## A search over biaxial strain in the (11-20) plane for a chosen band gap of SiO2 (P3_221)

For SiO2 (P3_221), the question was at which biaxial strain in the (11-20) plane its band gap would equal 5.646 eV, to within 0.007 eV. Runs with PBEsol in VASP 6.6.1 were made to answer it. The calculations were restricted to the settings -1.5, -0.75, 0, +0.75 and +1.5 %, and no other values were accessible.

The search began at 0 %, which gave 5.696 eV. The value lay above the target, but one run did not indicate the direction of change. A second run at +1.5 % gave 5.630 eV.

Because the target was enclosed by the results at 0 % and +1.5 %, the next run was made in between, at +0.75 %, giving 5.665 eV. The target of 5.646 eV lay between the results for +0.75 % and +1.5 %, which were neighbouring settings, but neither result was within the tolerance. The closer of the two was +1.5 %, with 5.630 eV. A straight line between the two results reached the target at about +1.16 %.